### Finding the biaxial strain in the (001) plane that gives YSe (rock salt) a chosen c-axis Drude plasma energy

We want the c-axis Drude plasma energy of YSe (rock salt) to come to 6.610 eV, give or take 0.009 eV, by changing the biaxial strain in the (001) plane. Each run is a calculation with PBEsol in the unnamed plane-wave code. Only the following settings are available for runs: -2, -1, +1 and +2 %.

We begin at -1 % and obtain 6.562 eV. We are below the target and do not yet know in which direction the value rises, so a second run is made at +1 %. It yields 6.489 eV. A straight line through the last two runs reaches the target at about -2.3 %. The nearest available setting is -2 %, which gives 6.608 eV. We have reached the target of 6.610 eV within the tolerance, which ends the search.

The following table gathers each run mentioned above, arranged in the order in which it was made.

```json
[
  {"strain (%)": -1, "c-axis Drude plasma energy (eV)": 6.562},
  {"strain (%)": 1, "c-axis Drude plasma energy (eV)": 6.489},
  {"strain (%)": -2, "c-axis Drude plasma energy (eV)": 6.608}
]
```